Which biaxial strain in the (001) plane gives TaAlO4 (Cmc2_1) the wanted band gap

Here is how I found the biaxial strain in the (001) plane at which TaAlO4 (Cmc2_1) has a band gap of 2.718 eV, to within 0.020 eV. All runs were done with PBEsol in VASP. Runs are possible only at 0, +0.75, +1.5 and +2.25 %, so that is the set of settings to choose from.

The first setting was +1.5 %, with a result of 2.877 eV.

This was above the target, but with only one run I could not tell which direction to take, so I tried +2.25 % next and got 2.721 eV.

Since this lies within the tolerance, the search was complete after two runs.